Target: a change in volume per atom of -4.928 % for K2TiMoO6 (P4/mmm), give or take 0.300 %. The setting to find is the pressure. Calculations are done with r2SCAN in VASP. The available settings are 5, 10, 15 and 20 GPa. There are no runs at any other setting.

Starting point: 15 GPa, which gives -6.959 %. 20 GPa next, since the result is too low and a single run shows no direction. It gives -8.765 %. A straight line through the last two runs reaches the target at about 9.4 GPa. The nearest available setting is 10 GPa, which gives -4.942 %. That is within the tolerance, so the search stops here.